**Matching a wanted minimum direct gap across crystals of four elements**

Which of 12 crystals of four elements has a minimum direct gap of 3.072 eV, within 0.100 eV? We calculate the minimum direct gap for one candidate at a time, with HSE06 in VASP. PBE provides the relaxed structures. The calculations here start from them. For all candidates the mean atomic mass is known in advance. Here it is:

```json
[
  {"candidate": "HfTi2Ge3O9", "structure": "P4/mmm", "mean atomic mass (u)": 42},
  {"candidate": "ScInCu2O4", "structure": "P-3m1", "mean atomic mass (u)": 44},
  {"candidate": "Zn2HgSn3P6", "structure": "P-4m2", "mean atomic mass (u)": 73},
  {"candidate": "LiCu2SbI6", "structure": "P4/m", "mean atomic mass (u)": 102},
  {"candidate": "Sc3BePS4", "structure": "P-43m", "mean atomic mass (u)": 34},
  {"candidate": "ZrIn2S2N2", "structure": "P-6m2", "mean atomic mass (u)": 59},
  {"candidate": "Sc2BeP2Te", "structure": "P-6m2", "mean atomic mass (u)": 48},
  {"candidate": "Sc2GaInO6", "structure": "P-6m2", "mean atomic mass (u)": 37},
  {"candidate": "Rb3NaLi4S4", "structure": "P-43m", "mean atomic mass (u)": 36},
  {"candidate": "Sr2MgB2O6", "structure": "C2/m", "mean atomic mass (u)": 29},
  {"candidate": "Sn8Te3Se3S2", "structure": "Pmm2", "mean atomic mass (u)": 102},
  {"candidate": "GaInB2N4", "structure": "P-42m", "mean atomic mass (u)": 33}
]
```

We draw on earlier results for crystals of four elements. In these, a higher mean atomic mass mostly means a smaller minimum direct gap. That steers the choice.

The first candidate is Sc2GaInO6. Its minimum direct gap comes out as 3.950 eV. This is too high. So we pick a crystal with a higher mean atomic mass: Sc2BeP2Te, with 48 u. It gives 2.242 eV. We need a higher value, so we move to a lower mean atomic mass. HfTi2Ge3O9 has 42 u and gives 3.014 eV. This crystal meets the target. No further calculation is needed.